This section seeks the biaxial strain in the (110) plane that brings the density of Cu2HgGeS4 (I-42m) to 5.57 g/cm³ within 0.01 g/cm³, using a series of PBEsol calculations in the unnamed plane-wave code. The set of settings at which calculations were possible is limited to -1, -0.5, 0, +0.5 and +1 %.

A first run is made at 0 %, giving 5.64 g/cm³. The search has so far produced a value that is too high. As stretching a crystal usually lowers its density, the next run is made at +0.5 %, which returns 5.60 g/cm³.

A linear estimate from the last two runs places the target near +0.87 %. The closest setting that can be used is +1 %, and there the value is 5.57 g/cm³. This value meets the target of 5.57 g/cm³ within the tolerance, so no further runs are required.

A summary of all runs, in the sequence in which they were made, is provided below.

| strain (%) | density (g/cm³) |
|---|---|
| 0 | 5.64 |
| 0.5 | 5.60 |
| 1 | 5.57 |